Which of the crystals that contain tin has the wanted density

Here is how I searched 15 crystals that contain tin for a density of 4.6 g/cm³, within 0.1 g/cm³. The runs used rVV10 in VASP, one candidate at a time.

Here are the candidates with their known mean atomic masses:

| candidate | mean atomic mass (u) |
|---|---|
| WSnTe2Se2 (P3m1) | 119 |
| TiSi3SnC3 (P3m1) | 36 |
| Si3SnO8 (Cmmm) | 28 |
| SnGeSiC (R3m) | 58 |
| NbSnTe4 (P3m1) | 120 |
| Ge2Sn (I-4m2) | 88 |
| SnH22C16Br6N2F2 (P-1) | 18 |
| TiSnPb2O6 (P4mm) | 68 |
| SnBiSbSe4 (R3m) | 109 |
| Ge7SnTe4 (Cm) | 95 |
| Sn3Se2S4 (P-3m1) | 71 |
| GeSnO2 (Pmn2_1) | 56 |
| SnTeSe (P-3m1) | 108 |
| TiSnSe2S2 (P3m1) | 65 |
| TaGeSnC (R3m) | 96 |

Earlier results help here. For crystals that contain tin, those with a higher mean atomic mass mostly show a higher density. So the mean atomic mass guides the search.

I started with NbSnTe4, which gave 6.4 g/cm³. The result was above the target. So I went to a lower mean atomic mass and chose Sn3Se2S4 (71 u). That gave 4.8 g/cm³. A linear estimate from the last two results points to a mean atomic mass near 65 u. The closest remaining candidate is TiSnSe2S2 (65 u). The result was 4.6 g/cm³. That matches 4.6 g/cm³ within the tolerance. This is the one. It took three runs.